## The uniaxial stress of WP2 (C2/m) as a function of the strain along [001] under uniaxial stress

The question is at which strain along [001] under uniaxial stress the uniaxial stress of WP2 (C2/m) reaches -3.770 GPa, to within 0.700 GPa. Calculations with SIESTA at the LDA level are used to answer it. Calculations are, however, available only at -2.4, -1.2, +1.2 and +2.4 %, so the answer must be drawn from these settings alone.

Starting at +1.2 %, one obtains 3.796 GPa. -1.2 % is the setting taken next. The reasoning is straightforward: the value is at present too high, and more stretching needs more tensile stress. At -1.2 % the calculation gives -3.748 GPa. This agrees with the target of -3.770 GPa to within the tolerance, and the search ends after two runs.